This section looks for the biaxial strain in the (11-20) plane at which the in-plane stress of MoP (WC type) comes to 4.99 GPa (to within 0.90 GPa). The calculations use PBEsol in SIESTA. The choice of settings is limited to -2, -1, +1 and +2 %, and no further values can be calculated.

A first calculation at +2 % yields 9.13 GPa. So far the result is too high. Given that more stretching needs more tensile stress, the setting on the side indicated is -1 %, and it yields -4.83 GPa. Drawing a straight line through the last two results, we expect the target at about +1.1 %. The nearest setting we can use is +1 %. It gives 4.63 GPa. Since this is close enough to 4.99 GPa, the search ends at this point.